We need the biaxial strain in the (010) plane that brings the density of BaZrS3 (Pnma) to 4.35 g/cm³, within 0.01 g/cm³. Runs are made with PBE in Quantum ESPRESSO 7.5. We can run at -4.5, -3, -1.5 and 0 % and at no other setting.

Start at −4.5 %. Result: 4.47 g/cm³.

It is known that stretching a crystal usually lowers its density. The value is too high, so −3 % is the next setting. It gives 4.42 g/cm³.

A linear estimate puts the target near −0.9 %. The run at −1.5 %, the nearest available, gives 4.35 g/cm³.

This is within the tolerance. The search ends after three runs.